# Finding the strain along [100] under uniaxial stress that sets the volume per atom of Cu3AsSe4 (I-42m)

We wish to know the strain along [100] under uniaxial stress at which the volume per atom of Cu3AsSe4 (I-42m) comes to 21.34 Å³, give or take 0.01 Å³. Calculations with r2SCAN, carried out in VASP 6.6.1, will settle the question. We are restricted to the settings -1.5, 0, +1.5 and +3 %, since runs are possible at these and at no others.

We begin at 0 % and obtain 21.41 Å³. It is known that stretching a crystal usually gives it more volume. With the present result too high, that points us towards −1.5 %, and the calculation there gives 21.34 Å³. That result is close enough to the target of 21.34 Å³, and the search ends after two runs.